This search asks which pressure gives KNbO3 (R3m) a minimum direct gap of 4.105 eV, with a tolerance of 0.030 eV. The answer comes from a series of calculations with G0W0@PBE in ABINIT. Before these calculations, the crystal structures had already been relaxed with a different method, PBEsol. Only 0, 2, 4 and 6 GPa are available as settings for the runs, and any answer must be chosen from among them.

A first run at 4 GPa gives us 4.037 eV. This is too low, but from a single run we cannot yet tell which way to go, so we make a second run at 2 GPa. It gives 4.168 eV. Here the search ends without a match. The settings 2 GPa and 4 GPa sit next to each other, and the target 4.105 eV falls between their results, but both miss it by more than the tolerance allows. The nearest is 2 GPa, which gives 4.168 eV, and drawing a straight line between the two results suggests the target would be met at about 3.0 GPa.